For Si12GeSn (R3m), which biaxial strain in the (0001) plane brings the strain normal to the plane to 0.38 %, within 0.07 %? We calculate it with PET-MAD-S 1.6, using UPET. Only -1.5, -0.75, +0.75 and +1.5 % are possible settings for a run here.

We start at +1.5 % and get -0.68 %.

The current value is too low, and a crystal that is stretched in a plane usually gets thinner across it. So the next run uses -0.75 %. The result is 0.34 %.

That is inside the tolerance. No further runs are needed.